To find out at which pressure the mean nearest-neighbour distance of In12CuAg2Au (Pmm2) equals 2.7497 Å within 0.0010 Å, a series of PBEsol runs was made in SIESTA 5.4.2. Runs exist for 0, 0.5, 1 and 2 GPa and for no other settings.

Starting at 1 GPa, we get 2.7628 Å. The value so far is too high. Since pressure usually brings the atoms closer together, the next setting to try is 2 GPa, which gives 2.7503 Å. This is close enough to the target of 2.7497 Å, and the search ends after two runs.